The biaxial strain in the (010) plane needed for a set volume per atom of Si3GeSn4 (Pmm2)

Which biaxial strain in the (010) plane brings the volume per atom of Si3GeSn4 (Pmm2) to 29.4 Å³ within 0.1 Å³? PBE runs in VASP 6.6.1 decide it. Runs are possible only at -2.4, -1.2, 0, +1.2 and +2.4 %.

The first setting, 0 %, gives 28.3 Å³. Stretching a crystal usually gives it more volume. With the value too low, this points to +1.2 %, which gives 28.8 Å³. A straight line through the last two results points to about +2.6 %. +2.4 % is the nearest setting and gives 29.3 Å³. The target of 29.4 Å³ is met within tolerance, so the search stops here.